The aim was to find which of 12 crystals of space group Fm-3m had a volume per atom of 12.7 Å³, within 0.7 Å³. The volume per atom was calculated for one candidate at a time with SevenNet-0 in SevenNet. The mean atomic mass of every candidate was already known and is listed below.

```
candidate  mean atomic mass (u)
CsGaCl3                    61.8
Ba2ScNbO6                  50.9
K2YAuCl6                   57.7
Cs2GaAgF6                  55.7
HfFeIr6                   173.5
Ba2TiSnO6                  53.7
V3Mo                       62.2
K3CoF6                     29.0
Rb2YAuCl6                  67.0
Sr2TiCrO6                  37.1
Cs2YAuCl6                  76.4
Sr2CuSbO6                  45.7
```

The choice of the next candidate was guided by earlier results for crystals of space group Fm-3m: in these, a higher mean atomic mass was mostly found together with a larger volume per atom.

The search started from Ba2ScNbO6, which gave 14.5 Å³. The result was above the target, and the next candidate was chosen with a lower mean atomic mass. This was Sr2CuSbO6 (45.7 u), which gave 12.8 Å³. With this, the crystal matching 12.7 Å³ had been found, after two runs.